We want to find the strain along [001] under uniaxial stress at which Ge (diamond) has a mean nearest-neighbour distance of 2.4643 Å, give or take 0.0006 Å. To find it, we run PBEsol calculations in VASP. The available settings are limited to -1, 0, +1 and +2 %.

At 0 %, the first calculation yields 2.4563 Å.

Our current value is too low, and stretching a crystal usually moves its atoms apart. The search therefore moves to +1 %, which gives 2.4601 Å.

A linear estimate from the last two runs points to about +2.1 %. The nearest setting we can use is +2 %, and it gives 2.4642 Å.

This lies within the tolerance around the target of 2.4643 Å, and the search stops after three runs.